To identify a crystal with a work function of 5.1 eV (tolerance 0.1 eV) among 8 films with (11-20) faces, candidates were calculated sequentially with r2SCAN+SOC in the unnamed code.

Values of mean nearest-neighbour distance for each candidate, from earlier calculations, are listed below.

```json
[
  {"candidate": "AgPtBi2(11-20)", "crystal structure": "P-3m1", "film": "8.9 Å", "mean nearest-neighbour distance (Å)": 2.78},
  {"candidate": "Mg2PtSn(11-20)", "crystal structure": "P6_3/mmc", "film": "11.5 Å", "mean nearest-neighbour distance (Å)": 2.68},
  {"candidate": "MoP(11-20)", "crystal structure": "WC type", "film": "4.9 Å", "mean nearest-neighbour distance (Å)": 2.40},
  {"candidate": "Si6GeC(11-20)", "crystal structure": "R3m", "film": "7.4 Å", "mean nearest-neighbour distance (Å)": 2.16},
  {"candidate": "SrAlGe(11-20)", "crystal structure": "P-6m2", "film": "12.9 Å", "mean nearest-neighbour distance (Å)": 2.78},
  {"candidate": "BaPdAs(11-20)", "crystal structure": "P-6m2", "film": "6.5 Å", "mean nearest-neighbour distance (Å)": 2.74},
  {"candidate": "V6Mo(11-20)", "crystal structure": "R-3", "film": "11.1 Å", "mean nearest-neighbour distance (Å)": 2.48},
  {"candidate": "Zr2S(11-20)", "crystal structure": "CdI2 type", "film": "10.6 Å", "mean nearest-neighbour distance (Å)": 2.55}
]
```

Earlier results for films with (11-20) faces show that those with a larger mean nearest-neighbour distance mostly have a smaller work function. This guides the choice of candidates. AgPtBi2(11-20) is calculated first and gives 4.4 eV. The result falls short of the target. The next candidate has a smaller mean nearest-neighbour distance: Zr2S(11-20) (2.55 Å), which gives 3.3 eV. For Zr2S(11-20), the value shifted in the wrong direction. The mean nearest-neighbour distance therefore does not determine the result alone, and further candidates are needed. Since the value is below the target, Si6GeC(11-20) is chosen next for its smaller mean nearest-neighbour distance of 2.16 Å. It yields 5.1 eV. The result matches the target, which identifies this crystal as the one sought and ends the search.